PBEsol calculations in the unnamed code are used to find the pressure at which TiSi2 (Fddd) has a product of resistivity and mean free path of 12.118 ×10⁻¹⁶ Ω m², to within 0.010 ×10⁻¹⁶ Ω m². Calculations can be done at 0, 2, 4 and 6 GPa only.

Initial setting 4 GPa gives 11.989 ×10⁻¹⁶ Ω m². Below target. To find the direction, a second run at 0 GPa: 12.121 ×10⁻¹⁶ Ω m². This meets the target: 0 GPa, with 12.121 ×10⁻¹⁶ Ω m². Interpolated, the setting for exactly 12.118 ×10⁻¹⁶ Ω m² is about 0.09 GPa.